Search over share of Se replaced by S for the bulk modulus of MgSe (zinc blende)

Sought: the share of Se replaced by S that gives MgSe (zinc blende) a bulk modulus of 48.1 GPa ± 0.5 GPa. Method: PBEsol. Program: VASP. Calculations are available only at 0, 25, 50 and 100 %.

Run 1: 50 %, result 52.9 GPa. Above target, direction unknown. A second run at 25 % gives 50.4 GPa. By a linear estimate from the two latest runs, the target lies at about 2 %. The run is made at 0 %, the nearest possible setting, and gives 48.1 GPa. This satisfies the tolerance for the target value 48.1 GPa, and the search ends after three runs.